For HfV4C3 (P6_3/mmc), the strain along [0001] under uniaxial stress is varied until the density is 7.652 g/cm³ within 0.009 g/cm³. Each run is a PET-MAD-S 1.6 calculation in UPET. Calculations are available at -2, -1, 0, +1 and +2 % and at no other settings.

Run one is at 0 % and gives 7.741 g/cm³. Next run: +2 %, chosen because the value is too high and stretching a crystal usually lowers its density. It gives 7.647 g/cm³. This is within the tolerance, so the search ends. By interpolation between the runs, the setting for exactly 7.652 g/cm³ is about +1.89 %.